The aim is to find the biaxial strain in the (0001) plane at which SiGe (wurtzite) has a mean nearest-neighbour distance of 2.4441 Å to within 0.0005 Å, using SevenNet-l3i5 in SevenNet 0.13.0. Only 0, +1.2, +2.4 and +3.6 % can be used as settings for the runs.

At +3.6 % the result is 2.4454 Å. The current value is too high. As stretching a crystal usually moves its atoms apart, +1.2 % is the sensible next step, and it gives 2.4359 Å. The target is enclosed by +1.2 % and +3.6 %. A run at +2.4 %, between them, yields 2.4441 Å. That meets the tolerance, and the search finishes after three runs.

The runs described above are listed below in the order in which they were carried out.

\begin{tabular}{lr}
\hline
strain (\%) & mean nearest-neighbour distance (Å) \\
\hline
3.6 & 2.4454 \\
1.2 & 2.4359 \\
2.4 & 2.4441 \\
\hline
\end{tabular}